Calculations with r2SCAN in GPAW 26.7.0 determine the pressure at which the mean nearest-neighbour distance of LaLuRu6Si4 (P6/mmm) comes to 2.5281 Å, within 0.0009 Å. Runs can be performed at 0, 1.5, 3 and 4.5 GPa and at no other setting.

The search begins at 0 GPa, giving 2.5465 Å. Because pressure usually brings the atoms closer together, a value that is too high calls for a move to 1.5 GPa. That setting gives 2.5404 Å. By a straight line through the last two results, the target lies at about 4.5 GPa. Run at the nearest setting, 4.5 GPa: 2.5286 Å. The target 2.5281 Å is met within the tolerance, which ends the search after three runs.